The aim was to find which of 13 crystals of the Cu3Au type had a minimum optical phonon frequency of 132 cm⁻¹, within 3 cm⁻¹. The minimum optical phonon frequency was calculated for one candidate at a time with PBEsol in SIESTA.

The candidates, with their volume per atom from earlier calculations, were as follows.

| candidate | volume per atom (Å³) |
|---|---|
| CdAg3 | 17.43 |
| TiRh3 | 13.77 |
| AuPt3 | 15.49 |
| Pt3Rh | 14.64 |
| YPt3 | 16.80 |
| YGa3 | 18.84 |
| Fe3Pt | 12.49 |
| LuIn3 | 23.20 |
| Au3Pd | 16.55 |
| TiPd3 | 14.39 |
| Ni3Sb | 12.50 |
| ZnAg3 | 16.02 |
| La3Sn | 30.91 |

Previous results for crystals of the Cu3Au type indicated that the minimum optical phonon frequency mostly fell as the volume per atom rose, those with a larger volume per atom having a lower minimum optical phonon frequency. The search followed this.

The search began with ZnAg3, which gave 115 cm⁻¹. The value was below the target. A smaller volume per atom was needed, and Ni3Sb, at 12.50 Å³, gave 164 cm⁻¹. Drawing a straight line through the last two results gave a volume per atom of about 14.80 Å³. Pt3Rh, at 14.64 Å³, was closest among those left and gave 133 cm⁻¹. The crystal sought had been found, after three runs.